Using biaxial strain in the (001) plane to adjust the maximum zone-centre phonon frequency without LO shift of InWO4 (Cmmm)

The question is this. At which biaxial strain in the (001) plane does the maximum zone-centre phonon frequency without LO shift of InWO4 (Cmmm) reach 841.8 cm⁻¹, within 3.0 cm⁻¹? We answer it with calculations using HSE06 in the unnamed code. Only a fixed set of settings can be run: 0, +1, +2 and +3 %.

A first calculation at +2 % gives 798.5 cm⁻¹.

We are below the target so far. To learn which way to go, we calculate at 0 % as well, which gives 840.7 cm⁻¹. We are now within the tolerance, and the search is complete.